Using PBEsol in VASP 6.6.1, we calculate the volume per atom of 10 crystals of three elements one by one until a value of 11.69 Å³, within 0.30 Å³, is found.

Each candidate's mean atomic mass is available beforehand and is shown below.

```
candidate	structure	mean atomic mass (u)
Ti3AlRh4	Im-3m	73
Sc3InN4	Fmmm	38
Sc3In2N5	Immm	43
YPtSn2	P4/mmm	130
Mn3Zn4Pt	Cmmm	78
LaInPt4	F-43m	172
InPt2Ir	P4/mmm	174
Cu12As4S13	I-43m	51
YNbO4	P-4m2	41
MnFeCo2	Imm2	57
```

Earlier results for crystals of three elements show that those with a higher mean atomic mass mostly have a larger volume per atom. This tendency guides the choice among the candidates.

The first candidate is Cu12As4S13, with a volume per atom of 17.50 Å³. Because this is too high, the search moves to Sc3InN4, a crystal with a lower mean atomic mass of 38 u. Its result is 11.56 Å³. This value agrees with the target of 11.69 Å³ within the tolerance, so this crystal is the one looked for.